Using PET-OMat-S in UPET, I looked for the pressure at which the c-axis lattice thermal conductivity at 300 K of GaN (wurtzite) equals 200 W/(m K) to within 3 W/(m K). I could only run the calculations at 0, 2.5, 5 and 7.5 GPa, so the answer has to come from those settings.

At 5 GPa, the result is 220 W/(m K). Too high, but a single run does not show which way the value moves. A second run at 0 GPa gives 176 W/(m K).

A straight line through the last two runs reaches the target at about 2.7 GPa. The nearest setting available is 2.5 GPa, and it gives 199 W/(m K). Since this is within the tolerance, there was no need for another run.